### Determination of the biaxial strain in the (0001) plane at which Si7SnC8 (P3m1) attains a specified minimum direct gap

At which biaxial strain in the (0001) plane does the minimum direct gap of Si7SnC8 (P3m1) come to 2.765 eV, to within 0.040 eV? This is answered here by GLLB-SC calculations using GPAW 26.7.0. The crystal structures were relaxed beforehand with r2SCAN. Only the settings -1.6, -0.8, 0, +0.8 and +1.6 % can be used for runs.

The initial run is carried out at 0 % and gives 3.212 eV. As the result is too high and a single run does not indicate the direction, a second calculation is performed at -1.6 %, yielding 2.764 eV. The target of 2.765 eV is thus reached within the tolerance, and the search ends here.